Here the pressure is varied until the calculated density of LiAu2Sb2 (I4/mmm) lies within 0.01 g/cm³ of 8.50 g/cm³. All runs use PBE in GPAW. Runs are possible only at the following settings: 0, 0.5, 1 and 1.5 GPa.

The initial run is made at 0 GPa and returns 8.32 g/cm³. It is known that pressure raises the density. With the value so far too low, the workflow continues on the side this indicates and calculates 0.5 GPa, which yields 8.41 g/cm³. A linear estimate based on the last two runs gives about 1.00 GPa, and the run at the nearest available setting, 1 GPa, results in 8.51 g/cm³. The result is within the tolerance, so the workflow accepts it and stops the search.

Each run mentioned above appears in the table below, listed in the order of execution.

| pressure (GPa) | density (g/cm³) |
|---|---|
| 0 | 8.32 |
| 0.5 | 8.41 |
| 1 | 8.51 |